**Finding the pressure at which Bi5Sb3 (R3m) reaches a target mean nearest-neighbour distance**

To find the pressure that brings the mean nearest-neighbour distance of Bi5Sb3 (R3m) to 3.0011 Å (tolerance 0.0020 Å), we ran a series of PBE+rVV10L calculations in VASP. Within this study, runs can be made at 0, 1.5, 3 and 4.5 GPa and at no other setting.

We started at 0 GPa, which gives 3.0378 Å. At this stage the result was too high. It is known that pressure usually brings the atoms closer together, so 1.5 GPa was chosen next, giving 3.0245 Å. From a straight line through the two most recent points, the target lies at roughly 4.1 GPa. At 4.5 GPa, the closest setting available, we obtain 3.0023 Å. This lies within the tolerance, and the search for 3.0011 Å ended after three runs.